**Finding the biaxial strain in the (110) plane that gives NbCoPb (half-Heusler) a target volume per atom**

The aim is to find the biaxial strain in the (110) plane that brings the volume per atom of NbCoPb (half-Heusler) to 18.048 Å³, within 0.040 Å³. Each run is a PBEsol calculation in VASP. For reference, the available settings are 0, +1.5, +3 and +4.5 %, and no others.

The first run, at +4.5 %, gives 18.611 Å³. It is known that stretching a crystal usually gives it more volume. With the current value too high, the next setting to try is +3 %, which yields 18.340 Å³. From the last two runs, a linear estimate gives roughly +1.4 %. The next run is at +1.5 %, the nearest available setting, with a result of 18.070 Å³. That is close enough to the target of 18.048 Å³, and the search stops here.